We searched for the pressure that brings the lattice parameter a of CoNiRuSi6 (P3m1) to 3.7890 Å within 0.0020 Å, using PBEsol in the unnamed plane-wave code. The possible settings are 0, 1.5, 3 and 4.5 GPa, and no others.

The first run, at 0 GPa, gives 3.8212 Å. So far the result is too high, and pressure usually shortens the lattice parameters. The search therefore moves to 3 GPa, with 3.7997 Å.

A straight line through the last two runs reaches the target near 4.5 GPa. The nearest available setting, 4.5 GPa, gives 3.7893 Å. This lies close enough to the target of 3.7890 Å, and the search is complete after three runs.